Adjusting biaxial strain in the (001) plane to reach a target maximum zone-centre phonon frequency without LO shift in ZrHf2TiO8 (P-42m)

Calculations at the PBEsol level in VASP are used here to find at which biaxial strain in the (001) plane the maximum zone-centre phonon frequency without LO shift of ZrHf2TiO8 (P-42m) equals 726.8 cm⁻¹, within 0.8 cm⁻¹. We can run the calculations at -1, -0.5, 0, +0.5 and +1 %, and at no other settings.

The first run, at 0 %, gives 730.2 cm⁻¹. Next comes -0.5 %, because the value is too high and one run alone does not tell which way to go. This gives 733.9 cm⁻¹. Following a linear estimate from the last two results, the target lies near +0.46 %, so the next run is at +0.5 %. It gives 726.3 cm⁻¹. Here the result falls within the tolerance around the target 726.8 cm⁻¹, and the search ends.